Here's the question. At what biaxial strain in the (0001) plane does the minimum direct gap of BiSbTeSe2 (R3m) reach 0.389 eV, within 0.005 eV? We answer it with PBE+D3(BJ) calculations in VASP. The choices are -1.2, 0, +1.2 and +2.4 %. Those are the only settings we can run.

The first run is at 0 %, and it gives 0.352 eV.

That's too low. One run doesn't tell us which way to go. So we try -1.2 % next. It gives 0.388 eV.

That is close enough to 0.389 eV. The search is done after two runs.